## Screening crystals that contain aluminium for a chosen minimum direct gap

In this example we search 13 crystals that contain aluminium for a minimum direct gap of 2.71 eV, allowing 0.10 eV, and we calculate the minimum direct gap of one candidate at a time with revPBE in Quantum ESPRESSO.

Earlier calculations provide the mean nearest-neighbour distance for each of the candidates, and we collect these values in the table that follows.

```
candidate           mean nearest-neighbour distance (Å)
ScAl2GaN4 (P-42m)                                1.9595
ScAl5N6 (R32)                                    1.9370
AlN (rock salt)                                  2.0354
GaAlN2 (P3m1)                                    1.9295
AlN (wurtzite)                                   1.9091
TaAlGe2O6 (P4/mmm)                               2.0376
ZnAl2O4 (spinel)                                 1.9498
Al2GaInN4 (P-42m)                                1.9672
GaAlP2 (P3m1)                                    2.3921
AlSb (wurtzite)                                  2.7042
YAl2GaN4 (P-42m)                                 1.9937
Al3SbAsP (P3m1)                                  2.4787
Ca2TaAlO6 (P4/mmm)                               2.0611
```

Among crystals that contain aluminium, a larger mean nearest-neighbour distance has mostly gone together with a smaller minimum direct gap in earlier results. We use this trend to decide which candidate to try next.

The search opens with Al3SbAsP, whose calculated minimum direct gap is 0.58 eV. Since the value is too low, the search turns to a smaller mean nearest-neighbour distance, choosing Ca2TaAlO6 (2.0611 Å). It gives 2.45 eV. The straight line through the two most recent results reaches the target at a mean nearest-neighbour distance of about 2.0030 Å. Choosing the nearest remaining crystal, YAl2GaN4 with 1.9937 Å, we find 2.38 eV. Contrary to the rule of thumb, YAl2GaN4 took us further from the target, which shows that the mean nearest-neighbour distance does not decide everything. The search goes on. As the last result is too low, we pick GaAlN2, whose mean nearest-neighbour distance of 1.9295 Å is smaller, and find 2.67 eV. The result lies close enough to the target of 2.71 eV, and this crystal is therefore the one sought.